Which pressure gives the target minimum direct gap for SrZr2PbO6 (Pmm2)

To find out which pressure brought the minimum direct gap of SrZr2PbO6 (Pmm2) to 4.94 eV (within 0.01 eV), I did a series of calculations in GPAW with HSE06@PBE. I used structures that had been relaxed beforehand with PBE. The set of settings open to calculation was 0, 2.5, 5 and 7.5 GPa, and nothing else.

The starting point was 0 GPa, and the run there gave 4.91 eV. The result from the first run, made at an end setting, was too low. Because no setting existed past that end, the search could only continue in one direction, and 5 GPa gave 4.98 eV. Drawing a straight line through the last two results put the target at roughly 2.1 GPa, so I ran the closest available setting, 2.5 GPa. It gave 4.94 eV. That was within the tolerance of the target, so the search stopped there.